### A target shear modulus among crystals of space group I-4m2

Let's search 12 crystals of space group I-4m2 for one whose shear modulus comes to 21 GPa, within 2 GPa, calculating one candidate at a time with MACE-MPA-0 in MACE.

From earlier calculations we already know the mean nearest-neighbour distance of each candidate:

| candidate | mean nearest-neighbour distance (Å) |
|---|---|
| Zn3Te2S | 2.55 |
| ErScP2O8 | 1.67 |
| La2ZnMo3O10 | 2.07 |
| Hf2TiNbO8 | 2.16 |
| Cd5TeSe2S2 | 2.66 |
| KFeNiAs2 | 2.55 |
| ZrHfSi2S8 | 2.21 |
| AlIn2N3 | 2.05 |
| NaLiLu2O4 | 2.24 |
| Ga2AgAsSe2 | 2.52 |
| Hg3Te2S | 2.77 |
| Cd3Te2S | 2.74 |

So for crystals of space group I-4m2, earlier results say the mean nearest-neighbour distance and the shear modulus mostly move in opposite directions. A larger mean nearest-neighbour distance tends to mean a lower shear modulus, and we pick on that basis.

We start with ErScP2O8, whose shear modulus comes out as 66 GPa. That is too high, so a crystal with a larger mean nearest-neighbour distance comes next: NaLiLu2O4, with a mean nearest-neighbour distance of 2.24 Å. It gives 66 GPa. The value is too high. A crystal with a larger mean nearest-neighbour distance is taken next, Hg3Te2S (2.77 Å), and gives 15 GPa. A linear estimate from the last two results suggests a mean nearest-neighbour distance of roughly 2.71 Å. The nearest remaining candidate is Cd3Te2S, with 2.74 Å, and it gives 13 GPa. So Cd3Te2S is a step the wrong way, which tells us there's more to this than the mean nearest-neighbour distance. A candidate with a smaller mean nearest-neighbour distance was needed because the result was too low. Cd5TeSe2S2, with 2.66 Å, gave 14 GPa. Below the target. Next is Zn3Te2S, whose mean nearest-neighbour distance is smaller at 2.55 Å, giving 21 GPa. So this is the crystal we were looking for.